### FeCoO4 (single layer): film height against biaxial strain in its plane

Aim: find the biaxial strain in its plane at which FeCoO4 (single layer) has a film height of 1.82 Å, within 0.01 Å. Method: PBEsol, run in Quantum ESPRESSO 7.5. Calculations are limited to 0, +1, +2 and +3 %.

The search begins at +2 %, which gives 1.85 Å.

Too high. The direction is not yet known, so a second run is made at +1 %. It gives 1.88 Å.

The last two runs, joined by a straight line, point to about +3.0 %. The run is made at +3 %, the nearest setting, and gives 1.82 Å.

This lies close enough to the target of 1.82 Å, and the search stops after three runs.